So for As (single layer), we're looking for the strain along the line at right angles to a shortest lattice vector under uniaxial stress where the ionisation energy comes out at 4.16 eV, within 0.01 eV. The runs are PBEsol, done in GPAW. Runs are possible at 0, +1, +2 and +3 %. That's the full list.

The first run is at 0 %, and it gives 4.03 eV.

The first run used the extreme setting. Its value came out too low. That leaves one direction. We try +1 % and get 4.10 eV.

Put a straight line through those two points. The target sits at roughly +1.9 %. We run +2 %, the nearest setting, and get 4.16 eV.

That is inside the tolerance. We end the search after three runs.